## Screening crystals that contain nitrogen by density

The task is to find which of 9 crystals that contain nitrogen has a density of 3.26 g/cm³, within 0.20 g/cm³. The density is calculated for one candidate at a time, with PBEsol in the unnamed code.

The mean atomic mass of every candidate is already known. It is listed below.

```
candidate,structure,mean atomic mass (u)
Mn3N2,I4/mmm,38.6
C3N4,R3m,13.2
Zr3N2,R-3c,60.3
Ta4N3,I4/mmm,109.4
BN,Pm-3n,12.4
Y2AsN,P4/mmm,66.7
Cr3GeN,P-42_1m,48.5
ZnSnN2,Pna2_1,53.0
Cu3N,Pm-3m,51.2
```

Earlier results cover crystals that contain nitrogen. In them, a higher density usually accompanies a higher mean atomic mass. That trend guides which candidate comes next.

First candidate: Ta4N3. The calculation gives 15.68 g/cm³. The result is above the target. So a crystal with a lower mean atomic mass comes next: C3N4, at 13.2 u. It yields 2.29 g/cm³. The result is too low. Next comes Mn3N2, with a higher mean atomic mass of 38.6 u. Its value is 6.92 g/cm³. In total, three runs were made. None produced the wanted crystal. Judging by the results and the guiding rule, the mean atomic mass sought lies between 13.2 u and 38.6 u. No remaining candidate has a mean atomic mass in that span. The closest value, 2.29 g/cm³, belongs to C3N4.